Selecting among crystals with the Heusler structure by Sommerfeld coefficient

To find which of 9 crystals with the Heusler structure has a Sommerfeld coefficient of 1.743 mJ/(K²·mol of atoms) within 0.100 mJ/(K²·mol of atoms), candidates are calculated singly with PBEsol+DMFT in w2dynamics. Geometries were taken from a prior relaxation with r2SCAN. The calculations assume a paramagnet at 600 K. Below is the quasiparticle mass enhancement of each candidate, taken from earlier calculations.

```
candidate	mass enhancement
Ta2RuW	1.03
Al2NiPt	1.13
LiNi2Ge	1.34
AlGaCo2	1.43
TiTaW2	1.04
Al2NiRh	1.18
TaCuRu2	1.13
InCuPd2	1.01
TiCo2Ge	1.88
```

Among crystals with the Heusler structure, a larger quasiparticle mass enhancement has mostly gone with a larger Sommerfeld coefficient in earlier results. The search uses this to pick the next candidate.

Al2NiRh comes first and gives a Sommerfeld coefficient of 1.530 mJ/(K²·mol of atoms). Since the value is below the target, LiNi2Ge is chosen for its larger quasiparticle mass enhancement of 1.34. Its result is 1.715 mJ/(K²·mol of atoms). This is the crystal that was looked for, and the search ends.